Searching crystals that contain titanium for a given maximum zone-centre phonon frequency without LO shift

We seek, among 8 crystals that contain titanium, a crystal whose maximum zone-centre phonon frequency without LO shift is 381.4 cm⁻¹, to within 10.0 cm⁻¹. Candidates are calculated one after another with MACE-MPA-0 in MACE 0.3.16.

The volume per atom of each candidate has been calculated before. The table that follows reports these results.

| candidate | volume per atom (Å³) |
|---|---|
| Ti2Ni2SiGe (P2_1/m) | 13.687 |
| TiNi4SnO8 (F-43m) | 11.036 |
| HfTi3Si8 (Imm2) | 14.797 |
| TiWC2 (R-3m) | 10.160 |
| Hf2TiNiSi4 (Pm) | 15.213 |
| Hf3TiC4 (Pm-3m) | 12.129 |
| BaTiSe3 (Amm2) | 26.601 |
| Zr3Ti3MoN7 (Cm) | 10.905 |

Among crystals that contain titanium, a larger volume per atom has in earlier results mostly gone together with a lower maximum zone-centre phonon frequency without LO shift. The search draws on this tendency. We begin with BaTiSe3, which gives 261.8 cm⁻¹. This is too low, so a crystal with a smaller volume per atom comes next. It is Hf2TiNiSi4, with a volume per atom of 15.213 Å³, and it gives 386.9 cm⁻¹. The result falls within the tolerance around the target. This crystal is therefore the one looked for, found after two runs.